**Tuning the density of NiPdGe2 (Pmn2_1) by biaxial strain in the (001) plane**

For NiPdGe2 (Pmn2_1), the density depends on the biaxial strain in the (001) plane. This search finds the biaxial strain in the (001) plane that gives a density of 8.58 g/cm³, within 0.01 g/cm³. The calculations are done with PET-OMat-S in UPET 0.3.1. Only the settings -3.6, -2.4, -1.2 and 0 % are available for runs.

At -1.2 %, the first run gives 8.54 g/cm³.

The current value is too low. It is known that stretching a crystal usually lowers its density. The search therefore moves to -2.4 %, which gives 8.61 g/cm³.

The target of 8.58 g/cm³ lies between the results for -2.4 % and -1.2 %. These two settings are neighbours in the available range. Neither result is within the tolerance. The closest is -2.4 %, with 8.61 g/cm³. A straight line between the two results reaches the target at about -1.9 %.